ZrAl2PbO6 (P4/mmm): lattice parameter c as a function of pressure

The question is at which pressure the lattice parameter c of ZrAl2PbO6 (P4/mmm) reaches 7.3273 Å, within 0.0090 Å. Calculations with PBEsol in GPAW 26.7.0 answer it. Only the settings 0, 4, 8, 12 and 16 GPa are available for runs.

Run one is at 4 GPa. It gives 7.4165 Å.

It is known that pressure usually shortens the lattice parameters. The value reached so far is too high. The next run therefore uses 12 GPa. Its result is 7.3291 Å. The tolerance is met. The search is complete after two runs.